Which of 8 crystals that contain scandium has a density of 6.1 g/cm³, within 0.1 g/cm³? We calculate the density for one candidate at a time with r2SCAN+rVV10 in the unnamed code. The following table gives the mean atomic mass of the candidates, known before the search.

| candidate | mean atomic mass (u) |
|---|---|
| ScGe2SbSe5 (P3m1) | 78.54 |
| ScInGe2Te5 (P3m1) | 104.78 |
| ScGe2SbS5 (P3m1) | 52.48 |
| ScAlGa2O6 (P-6m2) | 30.74 |
| Sc2TaVO8 (I-4) | 37.48 |
| Sc4GaN5 (C2/m) | 31.96 |
| Sc6GaN7 (C2/m) | 31.25 |
| ScGe2SbTe5 (P3m1) | 105.55 |

Earlier results for crystals that contain scandium show that those with a higher mean atomic mass mostly have a higher density. This guides the choice of the next candidate.

1. The search begins with ScAlGa2O6. Its density comes out at 4.9 g/cm³.
2. This is too low, so the next candidate has a higher mean atomic mass: ScGe2SbSe5, at 78.54 u. It gives 5.5 g/cm³.
3. The result lies below the target. We move to a higher mean atomic mass and take ScGe2SbTe5 (105.55 u), which yields 6.1 g/cm³.

This meets the target of 6.1 g/cm³, and the search stops after three runs.